Among 13 crystals of space group P-4m2, we seek one whose longitudinal speed of sound equals 4.8 km/s within 0.2 km/s, evaluating the candidates one after another with PBE in VASP. The table below gives the known mean atomic mass of each candidate.

| candidate | mean atomic mass (u) |
|---|---|
| InBP2 | 46.9 |
| Ga2PN | 46.1 |
| CdPbAs2 | 117.4 |
| Li2Zn2AsP | 41.8 |
| TiSiC2 | 25.0 |
| Zn2SeS | 60.4 |
| Ga2SbAs | 84.0 |
| HfSiC2 | 57.6 |
| ZrTiPd2Sn2 | 98.2 |
| In2AsP | 83.9 |
| Ga2AsN | 57.1 |
| SnC3 | 38.7 |
| SiC3 | 16.0 |

Among crystals of space group P-4m2, a higher mean atomic mass has mostly gone with a lower longitudinal speed of sound in earlier results, which helped direct the search.

1. The search starts with InBP2, for which the longitudinal speed of sound is 6.2 km/s.
2. The value exceeds the target, so the next candidate has a higher mean atomic mass. This is Zn2SeS, with 60.4 u, and it gives 4.7 km/s.

This is the crystal that was sought, and the search ends here.